We want to find the biaxial strain in the (10-10) plane at which SiO2 (P6_222) has a minimum direct gap of 5.60 eV, allowing 0.01 eV either way. Each run is a calculation with PBEsol in ABINIT 10.8.3. Runs are available at -1, 0, +1 and +2 % and at no other settings.

We start at 0 % and get 5.77 eV. Since the value is too high and one run gives no direction, we probe at -1 %. This gives 5.83 eV.

Drawing a straight line through the last two results, we expect the target near +2.8 %. We run at +2 %, the closest setting we can use, and get 5.59 eV. That result is close enough to 5.60 eV, and we can stop.

To close this part, the following table gathers all the runs in the order they were carried out.

```
strain (%)  minimum direct gap (eV)
0                              5.77
-1                             5.83
2                              5.59
```